This search looks for a crystal with a volume per atom of 14.45 Å³, within 0.20 Å³, among 12 crystals that contain ruthenium. Each candidate is calculated separately with PBE as implemented in VASP 6.6.1.

Known values of the mean atomic mass are available for all candidates and are given in the following table.

```
candidate            mean atomic mass (u)
CoRu3 (P-6m2)                        90.5
AuRuCl4 (P-43m)                      73.3
RuRe4W (P6/mmm)                     171.6
Ru2C (antifluorite)                  71.4
HgRu2Ge2 (I4/mmm)                   109.6
Ru2C (Pbcn)                          71.4
Ir2Ru (P6_3/mmc)                    161.8
Rh2Ru (P4/mmm)                      102.3
InRu3 (Fm-3m)                       104.5
LiRuPb (P-6m2)                      105.1
NbRu3C (Pm-3m)                       81.6
Ru3Mo2 (P-6m2)                       99.0
```

Among crystals that contain ruthenium, a higher mean atomic mass has in earlier results mostly gone with a larger volume per atom, and the choice is made accordingly. For the first candidate, Ru2C (Pbcn), the volume per atom comes out as 11.53 Å³. Since the value falls short of the target, the search moves to a higher mean atomic mass and takes CoRu3 (90.5 u). Its result is 13.19 Å³. Joining the two latest results by a straight line gives a mean atomic mass of roughly 105.0 u for the target. Among those left, LiRuPb, with 105.1 u, lies nearest. Its result is 16.82 Å³. A straight line through the last two results places the target at a mean atomic mass of about 95.6 u. Of the remaining candidates, Ru3Mo2 comes closest, at 99.0 u, and gives 14.58 Å³. The result agrees with the target of 14.45 Å³ within the tolerance, and this crystal is therefore the one that was sought.